## A wanted electron affinity among films with (100) faces

Which of 11 films with (100) faces has an electron affinity of 3.664 eV, within 0.100 eV? We calculate the electron affinity with LDA in VASP 6.6.1, one candidate at a time. From earlier calculations, the candidates have the following band gaps:

```
candidate        crystal structure             film  band gap (eV)
Si3Ge(100)                    C2/m  6.3 Å, H-capped            1.3
ScInN2(100)                   C2/m           13.6 Å            1.6
Sr2HfTiO6(100)                I4/m            8.3 Å            3.0
ZnHgF4(100)                   Cmmm           14.0 Å            1.3
HfGeO4(100)                   Cmmm            9.7 Å            0.8
BaBiClO2(100)                 Cmcm            8.7 Å            1.6
TaNbO5(100)                 Pmn2_1            7.6 Å            2.3
SnPb4Se5(100)               I4/mmm            4.3 Å            1.3
Ga2InAs3(100)                 Imm2            6.1 Å            0.2
Au4S3O3(100)                    C2            8.6 Å            0.3
Li2Bi2Se3S(100)               Imm2           11.2 Å            0.7
```

Among films with (100) faces, earlier results show that a larger band gap mostly goes with a smaller electron affinity. This guides the choice.

The search begins with Au4S3O3(100), whose electron affinity is 5.882 eV. The result exceeds the target. We move to a larger band gap and pick ScInN2(100) (1.6 eV), which gives 2.847 eV. That is too low, so the next candidate has a smaller band gap: Si3Ge(100), at 1.3 eV. It gives 3.674 eV. This is the crystal sought. The search takes three runs in all.